At which pressure does the mean nearest-neighbour distance of Mg4SiSnO8 (P2/m) come to 1.903 Å, within 0.002 Å? The question was answered with rigid-ion Morse calculations carried out in LAMMPS. Runs are available at 0, 3, 6 and 12 GPa and at no other settings, which means the setting in question can only be one of these.

The search begins at 0 GPa, where the result is 1.932 Å. It is known that pressure usually brings the atoms closer together. With the current value too high, this pointed the search toward 3 GPa, and the run there gave 1.924 Å.

From a straight line through the last two runs, the target should be reached at about 10.9 GPa. The next run is therefore made at 12 GPa, the nearest setting available, and gives 1.902 Å. That is close enough to 1.903 Å to fall within the tolerance, and no further runs were needed.